**BaHfFe2O6 (R3): determination of the biaxial strain in the (0001) plane that yields a target volume per atom**

The target is a volume per atom of 11.59 Å³ for BaHfFe2O6 (R3), with an accepted deviation of 0.02 Å³. The required biaxial strain in the (0001) plane is found from a series of PBEsol calculations in VASP 6.6.1. The available settings are limited to -3.6, -2.4, -1.2 and 0 %, and no runs are possible at other values.

At 0 %, a value of 12.07 Å³ is obtained in the first run.
The value obtained so far is too high. Since stretching a crystal usually gives it more volume, the next run is made with -1.2 %, which gives 11.91 Å³.
The last two runs are joined by a straight line, which meets the target at roughly -3.6 %. A run at -3.6 %, the nearest available setting, yields 11.59 Å³.
This result is accepted as within the tolerance, and the search is concluded.

The table below lists each run described above, in the order of execution.

| strain (%) | volume per atom (Å³) |
|---|---|
| 0 | 12.07 |
| -1.2 | 11.91 |
| -3.6 | 11.59 |